At which strain along [0001] under uniaxial stress does CoNi2Pt2Si4 (P3m1) attain a volume per atom of 14.328 Å³, to within 0.009 Å³? This was determined from PBE calculations performed with VASP. Calculations are available only at the following settings: -1, -0.5, 0, +0.5 and +1 %.

The search started at 0 % with a result of 14.356 Å³. It is known that stretching a crystal usually gives it more volume. As the value so far was too high, the search moved to -1 %, where the result was 14.267 Å³. A straight line through the last two runs reaches the target at about -0.31 %. The nearest available setting, -0.5 %, gives 14.311 Å³. The search ends without a setting that meets the tolerance. The target of 14.328 Å³ falls between the results obtained at -0.5 % and 0 %, which are adjacent among the available settings. The nearest value, 14.311 Å³, belongs to -0.5 %. A straight line between the two results would reach the target at about -0.31 %.